The task is to find, among 9 crystals of space group R-3m, one whose longitudinal speed of sound is 5.0 km/s, within 0.2 km/s. Candidates are calculated one after another with PET-OMat-S in UPET. The mean atomic masses of all candidates are available beforehand and listed here:

| candidate | mean atomic mass (u) |
|---|---|
| Rb3Ag3As2 | 91.23 |
| Hf2PN | 100.49 |
| Mg | 24.30 |
| K4PbP2 | 60.79 |
| Zr2PN | 56.86 |
| Pb2Se3S | 113.90 |
| Zr3V2CN4 | 44.36 |
| HfTiGe2 | 92.90 |
| Ta4Nb3C7 | 77.61 |

For crystals of space group R-3m, earlier results show that the longitudinal speed of sound is mostly lower where the mean atomic mass is higher. We let this guide the search.

For Ta4Nb3C7, the first crystal calculated, the longitudinal speed of sound is 6.8 km/s. That result is too high, so a crystal with a higher mean atomic mass comes next: Hf2PN, whose mean atomic mass is 100.49 u. It gives 5.4 km/s. Drawing a straight line through the two latest results gives a mean atomic mass of about 107.03 u. We take Pb2Se3S, at 113.90 u the closest of those left, and get 2.6 km/s. The search ends here without a match. Going by the results so far and the rule that guided the search, the crystal we want should have a mean atomic mass between 100.49 u and 113.90 u, but none of the untried candidates falls in that range. The closest result came from Hf2PN, at 5.4 km/s.